# Screening crystals of space group P3m1 for a target minimum optical phonon frequency

The goal is a minimum optical phonon frequency of 58 cm⁻¹, with a tolerance of 5 cm⁻¹. We go through 12 crystals of space group P3m1 one at a time and calculate the minimum optical phonon frequency with LDA in GPAW. For all candidates, the mean atomic mass is available beforehand, as listed below.

```
candidate   mean atomic mass (u)
TiSiC2                     24.99
LiInS2                     46.47
Al2PN                      24.74
LiInSe2                    69.93
AlGaBAs3                   55.38
AlGaInAs3                  72.72
HfPI                      112.12
Si2Ge2SnC                  55.36
LiInTe2                    94.24
MgHgS2                     72.25
Al2GaSbAs2                 65.88
Mg3Te2Se                   67.85
```

The search draws on earlier results for crystals of space group P3m1, which show that a higher mean atomic mass mostly comes with a lower minimum optical phonon frequency.

We start with LiInTe2, which gives 24 cm⁻¹. The result lies below the target. We move to a lower mean atomic mass and take AlGaInAs3 (72.72 u), which yields 45 cm⁻¹. A linear estimate from the last two results points to a mean atomic mass near 59.40 u. The closest remaining candidate is AlGaBAs3, at 55.38 u, and it yields 59 cm⁻¹. This crystal is the one the search looks for, so the search ends here.